Which pressure brings the minimum optical phonon frequency of GaAlN2 (P4/mmm) to 224 cm⁻¹, give or take 1 cm⁻¹? Runs with PBEsol in VASP 6.6.1 settle it. The available runs cover 0, 5, 10 and 20 GPa and nothing in between.

We start at 5 GPa and obtain 230 cm⁻¹. To see which way the value moves after a first result that is too high, we add a run at 20 GPa and obtain 244 cm⁻¹. Drawing a straight line through the last two points puts the target near -1.4 GPa. The closest setting we can use is 0 GPa, and it yields 223 cm⁻¹. With the target reached within the tolerance, no further runs are needed. In total the search took three runs.